**Finding the biaxial strain in the (0001) plane that gives MgZn4S5 (R3m) a wanted volume per atom**

Calculations with PBE in the unnamed plane-wave code are used to determine the biaxial strain in the (0001) plane at which the volume per atom of MgZn4S5 (R3m) comes to 20.28 Å³, within a tolerance of 0.06 Å³. A run is possible at each of -1.5, 0, +1.5 and +3 %, and these are the only settings we can use.

At 0 %, the initial run gives a value of 20.74 Å³. The result up to this point is too high. It is known that stretching a crystal usually gives it more volume, so the setting has to be shifted accordingly, and with -1.5 % the calculation gives 20.31 Å³. Since this is within the tolerance, no further runs are needed, and the search ends after two runs.